# Setting the density of H4SeCN2 (P-42_1m) by varying the biaxial strain in the (001) plane

The aim here is to find the biaxial strain in the (001) plane at which the density of H4SeCN2 (P-42_1m) comes to 1.81 g/cm³, within 0.01 g/cm³. Each step is a MACE-MPA-0+D3(BJ) calculation run in MACE 0.3.16. Calculations are available only at 0, +1, +2 and +3 %, so the answer has to be one of these settings.

We begin at 0 % and obtain 1.91 g/cm³.

+1 % is the next choice: the value is too high, and stretching a crystal usually lowers its density. It yields 1.88 g/cm³.

Drawing a straight line through the last two results, we expect the target near +3.3 %. We therefore run at +3 %, the closest available setting, and obtain 1.81 g/cm³.

We have thus reached 1.81 g/cm³ within the tolerance, and the search finishes here.

Here, in the order they were made, are all the runs discussed above.

```
strain (%)  density (g/cm³)
0                      1.91
1                      1.88
3                      1.81
```